### Finding a crystal with a given ionisation energy among films that contain oxygen

Which of 12 films that contain oxygen has an ionisation energy of 6.25 eV, within 0.10 eV? We calculate the ionisation energy with LDA in VASP 6.6.1, one candidate at a time. The table below gives the mean nearest-neighbour distance for each candidate, taken from earlier calculations.

```
candidate         crystal structure                     film  mean nearest-neighbour distance (Å)
Mg3ZnO4(11-20)                 P3m1                    6.4 Å                               1.8951
AlGaO3(100)                    C2/m                   11.5 Å                               1.8293
MgCd2Sn3O9(0001)                  –  15 Å, Mg at the surface                               2.0375
Li3AlGa2O6(100)                C2/m                   12.9 Å                               1.9195
AgTcO4(001)                  I4_1/a                    5.5 Å                               1.8133
ZrO2(010)                    P2_1/c                    7.8 Å                               2.0091
NaLiNb2O6(0001)                   –   9 Å, Na at the surface                               1.9297
GeO2(0001)                   P3_221                    9.4 Å                               1.7357
SnSiO4(010)                    Cmmm                   12.8 Å                               1.8365
MgZn3O4(11-20)                 P3m1                    6.4 Å                               1.8846
YClO(101)                    P4/nmm                    6.6 Å                               2.3190
Li3Zn2SbO6(010)                C2/m                    4.5 Å                               1.9293
```

Among films that contain oxygen, a larger mean nearest-neighbour distance has mostly gone with a lower ionisation energy in earlier results. This guides which candidate to try next.

SnSiO4(010) is the first candidate. Its result is 7.58 eV.

The result is too high. Going to a larger mean nearest-neighbour distance leads us to ZrO2(010) (mean nearest-neighbour distance 2.0091 Å), with a result of 3.89 eV.

We next take Mg3ZnO4(11-20), whose mean nearest-neighbour distance of 1.8951 Å is closest to the linear estimate of 1.8987 Å from the last two results. It gives 5.70 eV.

From a straight line through the two most recent results, the target corresponds to a mean nearest-neighbour distance of about 1.8605 Å. The closest remaining crystal is MgZn3O4(11-20) (1.8846 Å), with a result of 6.13 eV.

After four runs, we stop the search without having found the crystal we were looking for. The rule we followed, together with the values obtained so far, places the wanted mean nearest-neighbour distance between 1.8365 Å and 1.8846 Å. No candidate left on the list lies in that interval. The nearest value we obtained was 6.13 eV, for MgZn3O4(11-20).